## Adjusting strain along [001] under uniaxial stress to reach a target volume per atom for ZrO2 (P4_2/nmc)

Which strain along [001] under uniaxial stress gives ZrO2 (P4_2/nmc) a volume per atom of 11.20 Å³, within 0.02 Å³? Each run is a PBEsol calculation in VASP 6.6.1. Only the settings -2.4, -1.2, 0, +1.2 and +2.4 % are open for runs.

Run 1 at 0 % yields 11.10 Å³. So far the result is too low. Because stretching a crystal usually gives it more volume, the search moves to +2.4 %. The result there is 11.31 Å³.

The last two points put the target near +1.1 % on a straight line. Run at +1.2 %, the nearest available, gives 11.20 Å³. That lies close enough to the target of 11.20 Å³, and the search stops here after three runs.